The aim is the biaxial strain in the (0001) plane at which the mean nearest-neighbour distance of CaAl2Si2 (P-3m1) comes to 2.642 Å, within 0.002 Å. The runs use SevenNet-0 in SevenNet. Calculations are available only at 0, +1, +2 and +3 %.

At +1 %, the first run yields 2.631 Å. The value so far is too low. Since stretching a crystal usually moves its atoms apart, the next run uses +3 %, which gives 2.656 Å. A straight line through the two latest results meets the target near +1.9 %, so the next run uses +2 % and gives 2.643 Å. That result meets the target of 2.642 Å within the tolerance. The search stops after three runs.